Candidates from a set of 12 crystals of four elements are calculated one at a time with PBEsol in Quantum ESPRESSO 7.5, until one shows a minimum direct gap of 3.25 eV within 0.09 eV. The table below lists the volume per atom of each candidate from earlier calculations.

```json
[
  {"candidate": "Ca2MgWO6", "structure": "Fm-3m", "volume per atom (Å³)": 11.707},
  {"candidate": "LaGeNO2", "structure": "I2_12_12_1", "volume per atom (Å³)": 11.546},
  {"candidate": "LiGaW2O8", "structure": "P2/c", "volume per atom (Å³)": 10.728},
  {"candidate": "LiHfAlPd", "structure": "F-43m", "volume per atom (Å³)": 15.418},
  {"candidate": "Al2GaSbAs2", "structure": "I-4m2", "volume per atom (Å³)": 24.787},
  {"candidate": "Sr2TaBiO6", "structure": "R-3", "volume per atom (Å³)": 14.619},
  {"candidate": "Mg2ZrTiO6", "structure": "Fm-3m", "volume per atom (Å³)": 12.201},
  {"candidate": "MgZnSiO4", "structure": "Imma", "volume per atom (Å³)": 9.560},
  {"candidate": "AlGa2SbP2", "structure": "Cm", "volume per atom (Å³)": 22.737},
  {"candidate": "Sr2ZrPbO6", "structure": "I4/m", "volume per atom (Å³)": 14.125},
  {"candidate": "LiNb2AgO6", "structure": "R3", "volume per atom (Å³)": 11.431},
  {"candidate": "ScAu2BiO4", "structure": "P-3m1", "volume per atom (Å³)": 15.574}
]
```

Among crystals of four elements, a larger volume per atom mostly goes with a smaller minimum direct gap in earlier results. We use this trend to choose the next candidate.

Starting with Sr2ZrPbO6, we find a minimum direct gap of 2.43 eV. Since the result is too low, the next candidate has a smaller volume per atom. For LiGaW2O8 (10.728 Å³), we obtain 3.22 eV. With this result, the search finds the crystal that matches the target of 3.25 eV.